### Selecting a crystal by defect formation energy among hafnium vacancies

We seek, among 11 hafnium vacancies, one whose defect formation energy is 17.019 eV within 0.600 eV, calculating the defect formation energy of one candidate at a time with PBEsol in VASP.

Outward shift of the neighbours of the candidates, from earlier calculations:

| candidate | crystal structure | defect | mean outward shift of neighbours (Å) |
|---|---|---|---|
| ZrHf2TiSi8 | C222 | Hf vacancy, cell of 23 atoms | -0.07 |
| Hf3CN2 | C2/m | Hf vacancy (site 1 of 4), cell of 23 atoms | 0.09 |
| ZrHf3O8 | Amm2 | Hf vacancy (site 1 of 2), cell of 23 atoms | 0.27 |
| Zr2Hf2N3 | R3m | Hf vacancy (3-fold site), cell of 27 atoms | 0.06 |
| HfSi2 | Cmcm | Hf vacancy, cell of 29 atoms | -0.13 |
| Hf4CN3 | R-3m | Hf vacancy (next to 3 C and 3 N), cell of 31 atoms | 0.09 |
| ZrHf6InN8 | Fm-3m | Hf vacancy, cell of 31 atoms | 0.07 |
| ZrHfSi2 | Pmn2_1 | Hf vacancy, cell of 31 atoms | -0.08 |
| Hf2TiSi6 | C222 | Hf vacancy, cell of 35 atoms | -0.05 |
| Hf | fcc | Hf vacancy, cell of 26 atoms | 0.05 |
| Hf2SiSnO8 | Imm2 | Hf vacancy (site 2 of 2), cell of 23 atoms | 0.09 |

Among hafnium vacancies, a larger outward shift of the neighbours has mostly gone with a higher defect formation energy in earlier results. The choice of candidate follows this trend.

1. The first candidate is the Hf vacancy in Hf3CN2. Its defect formation energy: 4.562 eV.
2. The result falls short of the target. Next: the Hf vacancy in ZrHf3O8, whose outward shift of the neighbours is larger (0.27 Å). Result: 17.207 eV.

The target is 17.019 eV, and this crystal meets it. Total: two runs.